The task is to find the biaxial strain in the (001) plane that brings the density of GaInP2 (P-4m2) to 4.53 g/cm³ within 0.01 g/cm³. I use PBEsol in VASP 6.6.1 for each run. I can only carry out calculations at -1.5, 0, +1.5 and +3 % and at no other setting.

At +1.5 % I obtain 4.46 g/cm³. The result is too low. I know that stretching a crystal usually lowers its density, so the next setting is −1.5 %. It gives 4.59 g/cm³. I draw a straight line through the last two results. It meets the target near −0.1 %, so I run at 0 %, the closest setting, and get 4.52 g/cm³. This satisfies the tolerance, so no further run is needed.